### Screening crystals that contain selenium for their formation energy

The task here is to find, among 12 crystals that contain selenium, a crystal whose formation energy is -0.3992 eV/atom within 0.0200 eV/atom. Each candidate is calculated in turn with r2SCAN+D3(BJ) in VASP. We begin from the volume per atom of the candidates, taken from earlier calculations and given in the table that follows.

| candidate | volume per atom (Å³) |
|---|---|
| Al5Ga2InTe3Se5 (Pm) | 27.8 |
| Ga4TeSe3 (P-3m1) | 25.9 |
| Sb4Te4SeS (P2/m) | 30.3 |
| Al2TeSe (P-6m2) | 28.0 |
| In2SeS (P-3m1) | 28.0 |
| Bi3SbTeSe3S2 (Cm) | 28.5 |
| Hf3Te2Se3S (Cm) | 26.7 |
| TaWSe2S2 (Pm) | 20.0 |
| HfSn2Se5S (Cm) | 25.7 |
| GaIn3Se4 (P3m1) | 28.3 |
| TaPtTe2Se2 (Pm) | 24.7 |
| ZnSe (P6_222) | 20.2 |

Earlier results for crystals that contain selenium show that those with a larger volume per atom mostly have a higher formation energy. We use this to guide the choice among the candidates. Our first calculation is for Al5Ga2InTe3Se5, and the result is -0.6100 eV/atom. The result lies below the target, and we therefore turn to a crystal with a larger volume per atom: Sb4Te4SeS, whose volume per atom is 30.3 Å³. It gives -0.2037 eV/atom. Drawing a straight line through the last two results, we expect the target near a volume per atom of 29.1 Å³. The closest remaining candidate is Bi3SbTeSe3S2 (28.5 Å³), which yields -0.3866 eV/atom. This crystal therefore meets the target of -0.3992 eV/atom within the tolerance, and the search ends after three runs.